## Finding the strain along [111] under uniaxial stress that gives LiCl (rock salt) a chosen transverse strain

We want to find the strain along [111] under uniaxial stress at which LiCl (rock salt) has a transverse strain of 0.41 %, give or take 0.04 %. To do so, we run calculations with r2SCAN in GPAW. It helps to keep in mind that the calculations cover just -2, -1, +1 and +2 %, and nothing beyond these settings.

At +2 %, the starting point, the result is -0.38 %. With the current result too low, physics offers a clear hint: a crystal that is stretched in one direction usually shrinks across it. Following that hint, the search moves to +1 %, which gives -0.19 %. If the result changed in a straight line, the target would lie at about -2.2 %. The run at -2 %, the nearest available setting, gives 0.43 %. With 0.43 % at -2 %, the 0.41 % target is met after three runs.